For CaMgF4 (P4/mmm), the biaxial strain in the (100) plane was sought at which the density equals 3.13 g/cm³ to within 0.01 g/cm³, using GPAW with PBE. Only the settings -2, -1, 0, +1 and +2 % can be used for the runs.

The search was started at 0 %, where a value of 3.19 g/cm³ was obtained.

As the result is too high and stretching a crystal usually lowers its density, the search was moved accordingly. With +2 %, 3.12 g/cm³ was obtained.

With this result inside the tolerance, the search was concluded after two runs.